# Finding the strain along [001] under uniaxial stress that gives ZrTi2TaVN5 (Imm2) a chosen mean nearest-neighbour distance

Which strain along [001] under uniaxial stress gives ZrTi2TaVN5 (Imm2) a mean nearest-neighbour distance of 2.136 Å? A deviation of up to 0.001 Å is accepted. The mean nearest-neighbour distance is calculated with PBE in VASP. The available settings are -4.5, -3, -1.5 and 0 %. No others can be computed.

Start at -3 %. This gives 2.131 Å.

The result is too low, and stretching a crystal usually moves its atoms apart. So -1.5 % is the next setting. It yields 2.136 Å. The target is 2.136 Å, and this result lies within the tolerance. We stop here.